**Determination of the biaxial strain in the (0001) plane at which TiSiC2 (P6_3mc) attains a prescribed minimum optical phonon frequency**

The following question is considered: at which biaxial strain in the (0001) plane is a minimum optical phonon frequency of 108.20 cm⁻¹ obtained for TiSiC2 (P6_3mc), within 1.00 cm⁻¹? It is answered by calculations with PBE in VASP 6.6.1. The settings open to calculation are restricted to -2, -1, 0, +1 and +2 %.

The search is begun at 0 %, where 101.78 cm⁻¹ is obtained. Because the value is too low and the direction of the required change is not yet known, a second calculation is performed at +2 %. The result is 112.77 cm⁻¹. If the last two runs are joined by a straight line, the target is reached at about +1.2 %. The nearest setting that can be used is +1 %, where the value is 107.86 cm⁻¹. This is within the tolerance, and the search ends.